## Minimum direct gap among crystals of space group P2_1/m

Which of 9 crystals of space group P2_1/m has a minimum direct gap of 2.4 eV, within a tolerance of 0.1 eV? To answer this, the minimum direct gap is computed for each candidate in turn with optB88-vdW in CP2K. Previous calculations have established the volume per atom of each candidate, and these values are summarized in the table.

```json
[
  {"candidate": "ZrSeS", "volume per atom (Å³)": 24.65},
  {"candidate": "MoO3", "volume per atom (Å³)": 12.60},
  {"candidate": "Mo2SeS3", "volume per atom (Å³)": 19.35},
  {"candidate": "ZrSi2N4", "volume per atom (Å³)": 12.60},
  {"candidate": "HfSeS", "volume per atom (Å³)": 24.21},
  {"candidate": "SnSeS", "volume per atom (Å³)": 25.54},
  {"candidate": "Si2GeN4", "volume per atom (Å³)": 11.25},
  {"candidate": "Si2PbN4", "volume per atom (Å³)": 13.32},
  {"candidate": "Nb2O5", "volume per atom (Å³)": 12.75}
]
```

Prior results for crystals of space group P2_1/m suggest that the minimum direct gap is mostly smaller where the volume per atom is larger, and the search makes use of this relation.

1. Starting with Si2PbN4, the calculated minimum direct gap amounts to 1.0 eV.
2. Since the value falls short of the target, the search turns to a crystal with a smaller volume per atom, namely Si2GeN4 (11.25 Å³). The result is 3.7 eV.
3. Because this value is above the target, the next calculation concerns Nb2O5, whose volume per atom is larger, at 12.75 Å³. It returns 2.7 eV.

The search ended without a match. The results obtained and the rule that guided the search indicate that the sought crystal would have a volume per atom between 12.75 Å³ and 13.32 Å³, yet none of the remaining candidates falls within that range. The closest result was that of Nb2O5, at 2.7 eV.